The target is an electron affinity of 3.868 eV ± 0.010 eV for WS2 (P6_3/mmc). The number of layers is varied, and each setting is evaluated with r2SCAN in VASP. Prior to these calculations, the structures had been relaxed using rev-vdW-DF2. Calculations are available only at 1, 2, 3 and 5 layers.

The first run, at 5 layers, gave 4.099 eV. The first run was made at the extreme end of the available settings, and its result was too high. Only settings on one side therefore remain, and 3 layers was taken next. It gave 4.036 eV. The change was in the right direction but insufficient, and 2 layers was therefore tried next, yielding 3.952 eV. Since the target was approached but not reached, the setting was taken further to 1 layer, where 3.873 eV was obtained. This is within the tolerance of the target, and the search was ended after four runs.